At which pressure does Co2CuPtO4 (P2/c) reach a volume per atom of 10.64 Å³, within 0.02 Å³? I worked this out with MACE-MPA-0 calculations in MACE. Only 0, 2, 4 and 6 GPa are available as settings for these runs.

The first run, at 2 GPa, gave 10.47 Å³. With the current value too low, and given that pressure lowers the volume per atom, the sensible next step was 0 GPa. It produced 10.63 Å³. That was close enough, so the search ended after two runs.